So here's the problem: of 15 crystals of space group R3m, which one has a Fermi velocity of 7.054 ×10⁵ m/s, to within 0.200 ×10⁵ m/s? We'll compute the Fermi velocity one candidate at a time, with PBEsol in GPAW. The table gives the mean atomic mass for each candidate, which we have already.

| candidate | mean atomic mass (u) |
|---|---|
| TiVSiC | 35 |
| NbWSiC | 79 |
| KTiPBr | 49 |
| NbGe2B | 62 |
| B2SbN | 39 |
| CdCoS2 | 59 |
| NbVPC | 47 |
| NbVCN | 42 |
| RuSnAs2 | 92 |
| PdSnSb2 | 117 |
| ZrCrSiC | 46 |
| AuBiTeSe | 153 |
| YZrHCl | 54 |
| TiWPC | 69 |
| TaNbC2 | 74 |

For crystals of space group R3m, the mean atomic mass and the Fermi velocity have mostly risen together in earlier results: a higher mean atomic mass, a higher Fermi velocity. That tells us where to look next. First we calculate NbWSiC. The result is 4.072 ×10⁵ m/s. Too low. We go to a higher mean atomic mass and take PdSnSb2, whose mean atomic mass is 117 u. That gives 7.028 ×10⁵ m/s. So this crystal is the match, and the search ends after two runs.